# Finding the share of In replaced by Ga at which In4SbP3 (P-43m) reaches a target estimated Vickers hardness

This workflow looks for the share of In replaced by Ga that brings the estimated Vickers hardness of In4SbP3 (P-43m) to 3.48 GPa, allowing a deviation of 0.08 GPa, and answers the question with MACE-MPA-0 calculations in MACE. Calculations are limited to a fixed set of settings, namely 0, 25, 50 and 75 %.

The initial run is made at 50 % and returns 4.34 GPa. As the result is too high and the direction of change is not yet known, the workflow tries 75 % next and obtains 5.02 GPa.

The linear estimate from the last two runs is about 18 %. Taking the nearest available setting, 25 %, the calculation gives 3.93 GPa. A straight line through the last two runs reaches the target at about 4 %. The nearest available setting is 0 %, which gives 3.51 GPa. The result is within the tolerance, so the workflow accepts it and stops the search.